### A wanted effective hole mass among crystals of space group Pm that contain sulfur

Among 13 crystals of space group Pm that contain sulfur, which one comes to an effective hole mass of 0.335 mₑ, within 0.030 mₑ? To find out, PBEsol calculations are run in VASP, one crystal at a time. The band gap of each candidate is known from earlier calculations:

| candidate | band gap (eV) |
|---|---|
| Zn2Pb6Se5S3 | 0.50 |
| La8SeS7O4 | 1.89 |
| Cd2SeS | 0.67 |
| Mg6Cd2Hg2TeSeS8 | 0.48 |
| Mg2ZnCdS3O | 1.22 |
| MgMnCd2S4 | 0.91 |
| Hg2Pb6Se5S3 | 0.72 |
| Zn3CdSe2S2 | 1.27 |
| Cd3HgSeS3 | 0.36 |
| Cd2Ag4GeSnS8 | 0.36 |
| Sr2SeSO6 | 3.72 |
| MgMnCu4Si2S8 | 0.82 |
| Cd2Pb6Se5S3 | 0.41 |

In previous results for crystals of space group Pm that contain sulfur, the effective hole mass is mostly larger when the band gap is larger. That trend guides which candidate to try.

For Cd2Ag4GeSnS8, the first candidate, the result is 0.230 mₑ. Below the target. Next is Zn2Pb6Se5S3, with a band gap of 0.50 eV, which is larger. The calculation gives 0.487 mₑ. Since the value lies above the target, we take Cd2Pb6Se5S3, whose band gap is smaller at 0.41 eV. Its result is 0.254 mₑ. That is below the target, so the next candidate has a larger band gap: Mg6Cd2Hg2TeSeS8, at 0.48 eV. It gives 0.339 mₑ. This crystal is the one that was looked for, so the search stops here.